The target is a minimum direct gap of 0.85 eV, with a tolerance of 0.05 eV. We compute candidates from 11 crystals of four elements one after the other, using rev-vdW-DF2 in CP2K.

The table below lists the formation energy of each candidate from earlier calculations.

| candidate | structure | formation energy (eV/atom) |
|---|---|---|
| ZrSn2Se3S3 | P3m1 | -0.737 |
| ScGe2SbTe5 | P3m1 | -0.446 |
| In2Sb2Te3Se3 | Cm | -0.242 |
| Rb2LuTlCl6 | P4/mmm | -1.943 |
| Zn3TeSeS | Imm2 | -0.618 |
| YAl2InN4 | P-42m | -1.053 |
| CaScH2N | P-6m2 | -0.530 |
| AlGaBN3 | P3m1 | -0.454 |
| CdPb4Te4Se | R3m | -0.416 |
| Al2Ga3InN6 | P31m | -0.840 |
| AlGa2AsN2 | C222_1 | -0.461 |

Among crystals of four elements, a higher formation energy has mostly gone together with a smaller minimum direct gap in earlier results, and the search makes use of this.

We start with YAl2InN4. The calculation gives 1.74 eV.

This is too high, so we take a crystal with a higher formation energy next: In2Sb2Te3Se3, whose formation energy is -0.242 eV/atom. It gives 0.32 eV.

From a linear estimate through the last two points, the target lies at a formation energy of about -0.545 eV/atom. CaScH2N, at -0.530 eV/atom, comes closest and returns 0.59 eV.

Drawing a straight line through the last two results, we expect the target at a formation energy of about -0.807 eV/atom. The nearest candidate left is Al2Ga3InN6 (-0.840 eV/atom), which yields 1.92 eV.

The last two results define a line that meets the target at a formation energy of roughly -0.591 eV/atom. We choose Zn3TeSeS, with -0.618 eV/atom, and get 0.84 eV.

This crystal is the one the search looks for, and the search ends after five runs.